### A survey of crystals that contain gallium for a chosen Debye temperature

Which of 14 crystals that contain gallium has a Debye temperature of 731.6 K, within 20.0 K? To find out, the Debye temperature is calculated for one candidate at a time with rev-vdW-DF2 in CP2K. We already have the mean atomic mass for all candidates, and it is listed below.

| candidate | structure | mean atomic mass (u) |
|---|---|---|
| GaAlN2 | P-4m2 | 31.2 |
| GaRu | CsCl type | 85.4 |
| Ga2Te2Se | R-3m | 94.7 |
| Sc3GaC | Pm-3m | 43.3 |
| GaN | zinc blende | 41.9 |
| LiGaS2 | I-42d | 35.2 |
| GaAs | zinc blende | 72.3 |
| Sc3GaGe | Pm-3m | 55.4 |
| LuGa3 | Cu3Au type | 96.0 |
| ScGaN2 | R-3m | 35.7 |
| Sc3GaSi | Pm-3m | 46.5 |
| GaN | rock salt | 41.9 |
| GaInN2 | P-4m2 | 53.1 |
| GaIr3 | Cu3Au type | 161.6 |

Among crystals that contain gallium, a higher mean atomic mass has mostly gone together with a lower Debye temperature in earlier results, and the search uses this to decide which candidate to try.

For the first candidate, ScGaN2, the Debye temperature is found to be 631.2 K.

That result is too low, so a crystal with a lower mean atomic mass comes next: GaAlN2, whose mean atomic mass is 31.2 u. It gives 717.9 K.

Because this result meets the target of 731.6 K within the tolerance, this crystal is the one the search was after.